# Finding a wanted band gap among crystals of three elements

Question: which of 10 crystals of three elements has a band gap of 2.04 eV, within 0.20 eV? The band gap is calculated with r2SCAN in VASP, one candidate at a time. Each candidate's mean atomic mass is known beforehand and listed below.

```
candidate,structure,mean atomic mass (u)
LiNbO3,cubic perovskite,30
In4Bi3P,P-43m,140
AlBSb2,R3m,70
CdHgS2,P-4m2,94
ZnAs2C,P3m1,57
NaScTe2,P1,81
MgIn2N2,R-3m,56
Rb2BrCl,R-3m,72
AlBAs2,R3m,47
KHF2,I4/mcm,20
```

Among crystals of three elements, those whose mean atomic mass is higher have mostly shown a smaller band gap in earlier results. The search uses this as a guide. CdHgS2 comes first. Its band gap is 0.61 eV. The result is too low. Next comes NaScTe2, whose mean atomic mass is lower (81 u). It gives 0.00 eV. Against the rule of thumb, NaScTe2 lands further from the target. The mean atomic mass alone does not decide the result, and the search continues. To go up, the next choice is MgIn2N2, whose mean atomic mass of 56 u is lower. It gives 0.62 eV. Since the result falls short of the target, the next candidate is chosen with a lower mean atomic mass. This is LiNbO3, with a mean atomic mass of 30 u, and its calculation yields 2.09 eV. LiNbO3 meets the target with 2.09 eV, after four runs.